Using VASP 6.6.1 with r2SCAN+D3(BJ), we look for the biaxial strain in the (0001) plane at which the in-plane stress of Pt2TeSe3 (P-3m1) comes to 3.636 GPa, to within 0.300 GPa. Sampling is restricted to -2, -1, +1 and +2 %, with nothing in between.

With -1 % as the starting point, the value is -1.587 GPa.
So far the result is too low. Because more stretching needs more tensile stress, the search turns to +1 %. The run there gives 1.817 GPa.
A straight line through the last two runs reaches the target at about +2.1 %. The nearest available setting, +2 %, gives 3.537 GPa.
This falls within the tolerance, so the search for 3.636 GPa ends with three runs.